**Finding the strain along [110] under uniaxial stress that sets the minimum direct gap of HfO2 (P4_2/mnm)**

Question: at which strain along [110] under uniaxial stress does the minimum direct gap of HfO2 (P4_2/mnm) reach 3.93 eV, within 0.01 eV? We answer this with PBE calculations in FLEUR. Structure relaxation was done separately, with PBEsol. Runs are only possible at 0, +1, +2 and +3 %.

Run 1 is at +2 % and gives 3.97 eV. The result lies above the target. A second run at +3 % should show the direction. It gives 3.93 eV. The result falls within the tolerance. The search is done, with two runs in total.